## Crystals of space group Amm2 that contain selenium selected by band gap

Which of 14 crystals of space group Amm2 that contain selenium has a band gap of 1.120 eV, to within 0.200 eV? The band gap is obtained candidate by candidate from HSE06 calculations in VASP 6.6.1. The geometries used here come from an earlier relaxation with PBEsol. For each candidate, the mean atomic mass is available in advance:

| candidate | mean atomic mass (u) |
|---|---|
| Cu4Hg2GeSnSe8 | 92.4 |
| Zn2Cu4SiGeSe8 | 69.8 |
| Sn6SeS5 | 79.3 |
| Mg2SeSO8 | 24.0 |
| FeAuSe2 | 102.7 |
| CuAg2SbSe4 | 89.6 |
| MnZn3Te3Se | 89.1 |
| WMoSe6 | 94.2 |
| Zn2Cd2Te2SeS | 90.2 |
| Cd2SeSO8 | 38.7 |
| MgCd3Se2S2 | 72.9 |
| ZnCoCu4Pb2Se8 | 89.0 |
| NbSe2F | 67.5 |
| Zn4Te2SeS | 78.5 |

Earlier calculations on crystals of space group Amm2 that contain selenium indicate that mean atomic mass and band gap mostly move in opposite directions: a higher mean atomic mass usually accompanies a smaller band gap. The candidates are chosen accordingly.

The search begins with Cd2SeSO8, whose band gap comes out as 4.203 eV. Since the result is too high, Sn6SeS5 is chosen next for its higher mean atomic mass (79.3 u). Its calculation yields 0.351 eV. Following a straight line through the two most recent results leads to a mean atomic mass near 71.2 u. The next candidate is therefore Zn2Cu4SiGeSe8, at 69.8 u, giving 1.013 eV. This crystal thus meets the target of 1.120 eV within the tolerance and ends the search after three runs.